The mean nearest-neighbour distance of WMoSe2S2 (single layer) as a function of biaxial strain in its plane

The question taken up next concerns WMoSe2S2 (single layer): which biaxial strain in its plane gives it a mean nearest-neighbour distance of 2.458 Å, to within 0.001 Å? It is settled by calculations with PET-OMat-S in UPET 0.3.1. Calculations are available at -0.8, 0, +0.8 and +1.6 % and at no other settings.

The search opens with a run at 0 %, which gives 2.454 Å.

It is known that stretching a crystal usually moves its atoms apart. Given a value that is too low, the search turns to +0.8 %, where the result is 2.458 Å.

That is close enough to the target of 2.458 Å, so no further run is needed.